The aim of this numerical experiment is to find, among 10 crystals of three elements, one whose effective electron mass is 0.392 mₑ within 0.009 mₑ. The effective electron mass is calculated with r2SCAN in GPAW 26.7.0, one candidate at a time. For each candidate, the band gap is already known from previous calculations, as the table shows.

```
candidate          band gap (eV)
Pt2PN3 (P2_1)              0.315
Y2CdSe4 (spinel)           1.079
ScInO3 (P6_3/mmc)          2.982
GaInN2 (R-3m)              1.038
CsAu3S2 (P-3m1)            2.380
Ca4As2O (I4/mmm)           1.596
Hf3Si3N8 (P-6)             2.827
MgGe3O7 (C2)               3.571
Ca2AsF (P-3m1)             0.351
AlIn3N4 (Pm)               0.719
```

Earlier results for crystals of three elements show that those with a larger band gap mostly also have a larger effective electron mass, and this guides the choice of the next candidate.

The calculation for Hf3Si3N8, the first candidate, yields 0.448 mₑ.

The result is above the target, so we continue with CsAu3S2, a candidate with a smaller band gap (2.380 eV), and obtain 0.387 mₑ.

This lies within the tolerance around the target of 0.392 mₑ, so this crystal is the one sought, found after two runs.